**Setting biaxial strain in the (0001) plane so that Mg3Sb2 (P-3m1) has the wanted mean nearest-neighbour distance**

Which biaxial strain in the (0001) plane gives Mg3Sb2 (P-3m1) a mean nearest-neighbour distance of 2.838 Å, within 0.002 Å? Each run is a MACE-MPA-0+D3(BJ) calculation in MACE. Runs are limited to -2.25, -1.5, -0.75 and 0 %.

Starting at 0 %, the result is 2.869 Å. The last result is too high, and stretching a crystal usually moves its atoms apart. The next run therefore uses -0.75 % and gives 2.858 Å. From a linear estimate, the target lies at about -2.11 %. Running the nearest setting, -2.25 %: 2.838 Å. That lies close enough to the target of 2.838 Å, and the search stops here after three runs.